Among 12 crystals of three elements, I looked for one with a Young's modulus of 203.5 GPa, within 7.0 GPa, calculating the Young's modulus with PET-MAD-S 1.6 in UPET 0.3.1 for one candidate at a time.

For each candidate, the mean nearest-neighbour distance has been calculated previously and is given in the following table.

```
candidate	mean nearest-neighbour distance (Å)
In8CuAu (C222)	2.748
GeSn5Pb4 (Imm2)	2.834
Al5As4P (Cm)	2.427
LiScS2 (P-6m2)	2.523
ZnCdSe2 (P-4m2)	2.515
Y5GaN6 (Cm)	2.189
In6SbAs5 (Pm)	2.652
Ga3As2N (Imm2)	2.135
Zn4TeS3 (Amm2)	2.377
YInN2 (P4/mmm)	2.394
V2SeS (C2/m)	2.371
In4Sb3P (Cm)	2.694
```

For crystals of three elements, earlier results indicate that the Young's modulus is mostly lower where the mean nearest-neighbour distance is larger. The choice of candidates followed this. I began with GeSn5Pb4, whose Young's modulus came out as 42.9 GPa. The result being too low, the next candidate was V2SeS, which has a smaller mean nearest-neighbour distance (2.371 Å). It gave 207.6 GPa. That result identifies the crystal I was looking for, and no further candidates were examined.